### Determination of the biaxial strain in the (010) plane that yields a target density of states near the Fermi level in CuCl2 (Pnnm)

We determine the biaxial strain in the (010) plane at which the density of states near the Fermi level of CuCl2 (Pnnm) reaches 0.422 states/eV per atom to within 0.004 states/eV per atom, using rev-vdW-DF2 calculations performed with VASP. The available runs are restricted to settings of -3, -2, -1 and 0 %.

At -3 %, the first result is 0.477 states/eV per atom. A result that is too high at the outermost setting leaves only one direction open. The subsequent run therefore used -1 %, for which the value was 0.423 states/eV per atom. With 0.423 states/eV per atom at -1 %, the target of 0.422 states/eV per atom is reached after two runs.